The Drude plasma energy of Ag (fcc) depends on the pressure. We look for the setting that gives 9.294 eV, within 0.007 eV. Each run uses PBE in FLEUR MaX-R8.1. The geometries are those relaxed with PBEsol, not with the method used for the values. We can run the calculation only at 0, 1.5, 3 and 4.5 GPa.

We begin with 0 GPa. This gives 9.236 eV.

With the first run placed at the extreme end of the range and its result too low, the search could only move in one direction. 1.5 GPa was therefore tried next, giving 9.292 eV.

We are within the tolerance now, and the search stops after two runs.